# Screening crystals of three elements for a target basal-plane lattice thermal conductivity at 300 K

The goal is a crystal with a basal-plane lattice thermal conductivity at 300 K of 44.54 W/(m K), within 1.00 W/(m K), from a pool of 12 crystals of three elements. Calculations with PBEsol, run in the unnamed code, check the candidates one by one.

Earlier calculations supply one number per candidate, the Debye temperature:

| candidate | structure | elastic Debye temperature (K) |
|---|---|---|
| AlGa4Sb5 | R3m | 261 |
| InCuTe2 | I-42d | 200 |
| GaIn6Sb7 | R3m | 200 |
| ScInO3 | R32 | 509 |
| Al6AsN5 | P31m | 741 |
| Ga2In5P7 | R3m | 320 |
| In7Sb3As4 | R3m | 210 |
| Sr3SeS2 | P-3m1 | 309 |
| Hg4Te3Se | P-4m2 | 138 |
| GaAlAs2 | P-4m2 | 353 |
| Zn3TeS2 | P3m1 | 293 |
| Cu3SbTe4 | I-42m | 191 |

The search is guided by earlier results for crystals of three elements, in which a higher Debye temperature usually came with a higher basal-plane lattice thermal conductivity at 300 K.

The search starts with Hg4Te3Se, whose basal-plane lattice thermal conductivity at 300 K turns out to be 1.10 W/(m K). The result is too low. Aiming higher, we pick a candidate with a higher Debye temperature, namely Al6AsN5 with 741 K, and obtain 44.00 W/(m K). This is the crystal the search was looking for, found after two runs.